Which biaxial strain in the (001) plane brings the volume per atom of Mg2Pb (antifluorite) to 26.47 Å³, give or take 0.05 Å³? Runs with PBEsol in SIESTA 5.4.2 settle it. The available runs cover -1.5, -0.75, 0, +0.75 and +1.5 % and nothing in between.

At 0 %, the first calculation yields 26.99 Å³. The value so far is too high. Since stretching a crystal usually gives it more volume, the next setting to try is −0.75 %, which gives 26.75 Å³. Drawing a straight line through the last two points puts the target near −1.63 %. The closest setting we can use is −1.5 %, and it yields 26.50 Å³. This result falls inside the tolerance, and the search stops here.